Picking a crystal by its shear modulus from among crystals of space group P2/m

The task: find among 11 crystals of space group P2/m one whose shear modulus is 114 GPa, within 5 GPa. I worked through the candidates one at a time with PET-MAD-S 1.6 in UPET.

I started from earlier calculations, which provide the volume per atom of every candidate, as listed below.

```
candidate,volume per atom (Å³)
Ti6CN5,9.67
NaLi2F3,9.59
TiRu2WO8,10.72
CaCuAuSn2,22.88
CrWMoO9,14.17
ScAl2GaN4,9.27
Hf2TiN2,13.02
ScInN2,11.93
YSc5N6,11.84
Al5Cu,15.00
Zr3Hf3CN5,12.06
```

In earlier results for crystals of space group P2/m, a larger volume per atom is mostly paired with a lower shear modulus. I used that pattern to decide which candidate to try.

I started with YSc5N6, which gives 155 GPa.

The result is above the target, so I picked Al5Cu, whose volume per atom is larger at 15.00 Å³. It gives 45 GPa.

The linear estimate from the last two results is a volume per atom of about 13.02 Å³. Hf2TiN2, with 13.02 Å³, is nearest among those left and gives 111 GPa.

This is the crystal I was looking for, and the search ends after three runs.